**Strain along [001] under uniaxial stress as a handle on the minimum direct gap of Li2O (antifluorite)**

I looked for the strain along [001] under uniaxial stress that brings the minimum direct gap of Li2O (antifluorite) to 5.201 eV, within 0.020 eV, using BEEF-vdW in VASP. Runs are limited to 0, +1.5, +3 and +4.5 %, and no other settings are available.

At 0 %, the first calculation comes out at 5.469 eV. That first value was too high, and because it came from the setting at the edge of the range, there's just one direction left to try. +1.5 % came next and gave 5.361 eV. Still not there, though the change went the right way. The next run, at +4.5 %, gives 5.162 eV. The target lies between the results at +1.5 % and +4.5 %, so the next run is at +3 %, in between. It gives 5.264 eV. That's where the search stops, with no setting inside the tolerance. The target, 5.201 eV, lies between what +3 % and +4.5 % give, and those two are neighbours. +4.5 % is the closer of the pair at 5.162 eV, and linear interpolation puts the crossing near +3.9 %.